This part of the work searches over strain along [001] under uniaxial stress for LuSc2N3 (Immm) until its volume per atom matches 11.969 Å³ to within 0.009 Å³, using WC calculations in SIESTA. Only 0, +0.8, +1.6 and +2.4 % are open to us as settings for the runs.

We started at 0 % and got 11.850 Å³. Our current value is too low, and stretching a crystal usually gives it more volume. That tells us which side to search, so the next setting was +1.6 %, giving 11.970 Å³. This is close enough to the target of 11.969 Å³, and we stop after two runs. An interpolation between the runs puts the setting for exactly 11.969 Å³ at about +1.587 %.